Among 8 crystals that contain cadmium, a crystal with a minimum direct gap of 4.6 eV, within 0.1 eV, is sought. Candidates are calculated one after the other with r2SCAN+D3(BJ) in GPAW. The table below lists the known mean atomic mass of each candidate.

```
candidate  structure  mean atomic mass (u)
MgCdSeS         P3m1                 61.94
MgCd2Cl6       P-31m                 51.31
ZnCd2Cl6       P-3m1                 55.88
CdSnO2        P2_1/m                 65.78
K2CdBr2F2     P4/mmm                 55.49
MgCdTe2         P3m1                 97.98
ZnCdTe2         P3m1                108.25
ZnCdSeS         P3m1                 72.21
```

Among crystals that contain cadmium, a higher mean atomic mass has mostly been found together with a smaller minimum direct gap in earlier results. The choice of the next candidate is guided by this.

A first calculation was made for ZnCd2Cl6, giving 4.3 eV.

Since the result was too low, MgCd2Cl6 was chosen next for its lower mean atomic mass of 51.31 u. A value of 4.6 eV was obtained.

The target of 4.6 eV is met by this crystal, so the search is ended here.